At which share of In replaced by Sc does the lattice parameter a of In2O3 (Pbcn) come to 7.893 Å, within 0.010 Å? I answered this with calculations using r2SCAN in VASP 6.6.1. Only 0, 25, 50, 75 and 100 % can be used as settings.

At 75 %, the first calculation yields 7.824 Å. The value is too low. Since one run alone does not indicate the direction, I tried 25 % next and obtained 7.942 Å. A linear estimate from the last two points gives about 46 %, so I chose the nearest available setting, 50 %. This yields 7.890 Å. The value is within the tolerance, so the search was complete after three runs.

The following table gives the complete sequence of runs described above.

\begin{tabular}{lr}
\hline
share replaced (\%) & a (Å) \\
\hline
75 & 7.824 \\
25 & 7.942 \\
50 & 7.890 \\
\hline
\end{tabular}